Target: a volume per atom of 16.88 Å³ for TiTaWMo (Pmmn), within 0.01 Å³. The strain along [100] under uniaxial stress is varied, and each run is calculated with EAM in LAMMPS. The available settings are limited to -3, -1.5, 0, +1.5 and +3 %.

At 0 %, the first run yields 16.75 Å³.

Because stretching a crystal usually gives it more volume, a value that is too low points to the next setting, +3 %. It gives 16.88 Å³.

The result is within tolerance, which ends the search after two runs.